**Mg3Sb2 (P-3m1) and pressure: a step-by-step search for a wanted transverse speed of sound**

This search asks which pressure gives Mg3Sb2 (P-3m1) a transverse speed of sound of 2.24 km/s, with a tolerance of 0.01 km/s. The answer comes from a series of calculations with PET-OMAD-S in UPET 0.3.1. Only 0, 1, 2 and 3 GPa are available as settings for the runs, and any answer must be chosen from among them.

A first run at 0 GPa gives us 2.18 km/s.

Since the first run sat at the edge of the available settings and its value was too low, all remaining candidates lie on one side. Of these, 2 GPa comes next, and it gives 2.24 km/s. The result lies within the tolerance, which means the search is finished. Reaching 2.24 km/s took two runs.